# Finding the biaxial strain in the (0001) plane that gives Si4SnC5 (P3m1) its wanted minimum direct gap

For Si4SnC5 (P3m1), we search for the biaxial strain in the (0001) plane that yields a minimum direct gap of 3.36 eV within 0.01 eV, running GLLB-SC calculations in GPAW. The structures we use had previously been relaxed with a different method, PBEsol. Runs are available at -0.75, 0, +0.75 and +1.5 % and at no other settings.

A first run at 0 % returns 3.30 eV. The value lies below the target. One run alone does not reveal the direction, so we try −0.75 % next and obtain 3.22 eV. The two most recent runs define a straight line that meets the target at about +0.56 %. The run at +0.75 %, the nearest available setting, gives 3.36 eV. With this result inside the tolerance, the search concludes.